The question is at which strain along [1-100] under uniaxial stress the volume per atom of HfPt2Se6 (P-3m1) reaches 21.53 Å³, within 0.01 Å³. I answered it with PBE+D3(BJ) calculations in GPAW. For this I'm restricted to runs at -1, -0.5, 0, +0.5 and +1 %.

At 0 % the first calculation gives 21.49 Å³. The result so far is too low, and stretching a crystal usually gives it more volume. That points to +0.5 %, and the run there gave 21.53 Å³. That is within the tolerance, so I stopped there.